## Finding the biaxial strain in the (11-20) plane that gives MgTe (wurtzite) a chosen band gap

At what biaxial strain in the (11-20) plane does the band gap of MgTe (wurtzite) reach 2.98 eV, to within 0.02 eV? We answer this with calculations using r2SCAN+rVV10 in VASP. Only the settings 0, +0.8, +1.6 and +2.4 % are open to calculation, and no values in between can be tried.

The first run, at +1.6 %, gives 2.94 eV. The value is too low, but from one run we cannot tell the direction. So we try 0 %, which gives 3.15 eV.

The target lies between the results at 0 % and +1.6 %, so we try +0.8 %, which lies between them. It gives 3.05 eV. Linear interpolation between +0.8 % and +1.6 % suggests the target of 2.98 eV would be reached at about +1.31 %, but that is not one of the available settings. Neither +0.8 % nor +1.6 % lands within the tolerance. The closer one is +1.6 %, which gives 2.94 eV.